Task: find which of 10 crystals that contain zirconium has a minimum direct gap of 3.1 eV within 0.1 eV, calculating the minimum direct gap with vdW-DF-cx in SIESTA for one candidate at a time. Known mean nearest-neighbour distances of the candidates, from earlier calculations:

| candidate | mean nearest-neighbour distance (Å) |
|---|---|
| ZrHfSe4 (P2_1/m) | 2.70 |
| ZrHf2S6 (R-3) | 2.54 |
| ZrSeS (P6_3mc) | 2.60 |
| ZrSnPb2O6 (I4mm) | 2.16 |
| ZrZnCu2Se4 (I-42m) | 2.46 |
| ZrSe2 (P4_2/nmc) | 2.68 |
| ZrSiC2 (R3m) | 1.99 |
| LiZrAlPd (F-43m) | 2.74 |
| Li2ZrWO6 (R3) | 1.96 |
| ZrHfO4 (R-3m) | 2.19 |

Among crystals that contain zirconium, a larger mean nearest-neighbour distance has mostly gone with a smaller minimum direct gap in earlier results, and the choice follows this.

Start with ZrHfSe4: 0.6 eV.

Too low. Next is ZrSiC2, whose mean nearest-neighbour distance is smaller (1.99 Å). Result: 1.0 eV.

Too low, hence Li2ZrWO6, with mean nearest-neighbour distance 1.96 Å, which is smaller. It gives 3.1 eV.

This is the crystal sought. The search took three runs.